**Adjusting pressure to reach a chosen minimum direct gap in ZrCl4 (P2/c)**

The task was to determine at which pressure ZrCl4 (P2/c) has a minimum direct gap of 3.76 eV to within 0.03 eV. I answered it with r2SCAN+D3(BJ) runs in VASP. Calculations can be carried out at 0, 2, 4 and 8 GPa and at no other setting.

I started at 0 GPa and obtained 3.99 eV. I started at the end of the available range and got a value that was too high. That leaves only the settings on one side, and I continued with 2 GPa, which gave 3.76 eV. The result lies within the tolerance of the target, so no further runs are needed.